The aim was to find the biaxial strain in the (110) plane for which the volume per atom of La2ZnNiSb4 (P-4m2) equals 23.860 Å³ within 0.040 Å³. All runs used PBEsol in VASP. Calculations are available only at the following settings: -2.4, -1.6, -0.8 and 0 %.

An initial calculation at -2.4 % yields 23.371 Å³. It is known that stretching a crystal usually gives it more volume. As the value so far was too low, the search moved to -1.6 %, where the result was 23.606 Å³. From a linear estimate based on the last two runs, the target should be reached near -0.74 %. The run at -0.8 %, the nearest available setting, gives 23.844 Å³. This agrees with the target of 23.860 Å³ within the tolerance, and the search ends after three runs.